This search looks for the biaxial strain in the (010) plane that brings the in-plane stress of MgSiO3 (C2/c) to -2.6 GPa (tolerance 0.2 GPa). Calculations use PBE in VASP. The available settings are limited to -1, -0.5, +0.5 and +1 %, and the answer must be sought among these.

We started at +0.5 % and got 1.2 GPa. With the value too high and knowing that more stretching needs more tensile stress, we step over to -0.5 %. That run gives -1.2 GPa. A straight line through the last two runs hits the target at about -1.08 %. The nearest available setting is -1 %, which gives -2.5 GPa. Close enough to -2.6 GPa, so we're done.